Among 11 crystals that contain caesium, we look for one whose Debye temperature lies within 3 K of 117 K. The calculations use SIESTA at the AM05 level, one candidate at a time.

The table below gives the known mean atomic mass of every candidate.

```
candidate,mean atomic mass (u)
CsAu (CsCl type),165
CsK2P (Heusler),61
Cs4I3Br (Im-3m),124
CsK3Au4 (Im-3m),130
CsLiWO4 (F-43m),55
CsMg4As2P (P4/mmm),51
CsLiMoO4 (F-43m),43
Cs2CrF6 (Fm-3m),48
CsRbCd2Br6 (Fm-3m),92
Cs2PtF6 (Fm-3m),64
CsCl (CsCl type),84
```

Earlier results for crystals that contain caesium show that those with a higher mean atomic mass mostly have a lower Debye temperature, and this guides the choice of the next candidate.

The first candidate is CsMg4As2P, with a calculated Debye temperature of 283 K.

Since the value is too high, CsAu is tried next because of its higher mean atomic mass of 165 u. Its result is 110 K.

As the value falls short of the target, a crystal with a lower mean atomic mass is chosen next. This is CsK3Au4, at 130 u, and the result is 119 K.

The value is close enough to 117 K, so this is the crystal required.